We asked at which biaxial strain in the (100) plane the mean nearest-neighbour distance of ZrO2 (P4_2/mnm) reaches 2.1006 Å, to within 0.0010 Å, and answered this with PBE calculations in CP2K 2026.2. Only the settings -2.4, -1.2, 0, +1.2 and +2.4 % are accessible in these calculations.

Starting at 0 %, we obtain 2.1216 Å. Our value is too high. We know that stretching a crystal usually moves its atoms apart, so the next setting to try is -2.4 %, and it yields 2.1003 Å. This value is close enough to the target of 2.1006 Å, and no further runs are needed.